Choosing the thickness of a film with (001) faces for SrF2 (Pnma) to reach a set surface energy

This search looks for the thickness of a film with (001) faces that brings the surface energy of SrF2 (Pnma) to 0.551 J/m², with a tolerance of 0.002 J/m², using PBEsol calculations run in VASP. We were able to run the calculations at 3.7, 7.4, 11.1 and 14.8 Å, and at no other settings.

We begin at 3.7 Å, which yields 0.404 J/m². The starting setting was at one end of the range, and the value it produced is too low. This leaves only settings on one side to try. We therefore continue with 11.1 Å, which yields 0.548 J/m².

That moved in the right direction, though not far enough. Continuing to 14.8 Å gives 0.552 J/m². The result is close enough to the target of 0.551 J/m², and the search stops after three runs.